# Biaxial strain in the (11-20) plane needed for a given density in Zn (hcp)

Zn (hcp): the biaxial strain in the (11-20) plane that gives a density of 7.232 g/cm³ within 0.030 g/cm³ is sought. Each run uses PBEsol in the unnamed plane-wave code. The grid of settings is fixed at 0, +1.5, +3 and +4.5 %, so every run has to use one of these.

At 0 % the result is 7.619 g/cm³.

As stretching a crystal usually lowers its density, a value that is too high calls for a step toward +3 %. That run gives 7.247 g/cm³.

This result is close enough to 7.232 g/cm³, and the search ends.